The aim is to find the biaxial strain in the (010) plane at which the in-plane stress of BN (Fmm2) reaches -31.45 GPa, within 3.00 GPa. This is determined by a series of r2SCAN+rVV10 calculations in VASP. Within this study, a crystal can be evaluated at -2.4, -1.2, +1.2 and +2.4 % only.

A first calculation is made at +2.4 % and returns 24.07 GPa.

So far the value is too high. It is known that more stretching needs more tensile stress. The search therefore moves to +1.2 %, and the result is 12.77 GPa.

A linear estimate from the last two runs places the target near -3.5 %. The closest setting available is -2.4 %, which yields -30.43 GPa.

This agrees with the target of -31.45 GPa within the tolerance, and the search ends after three runs.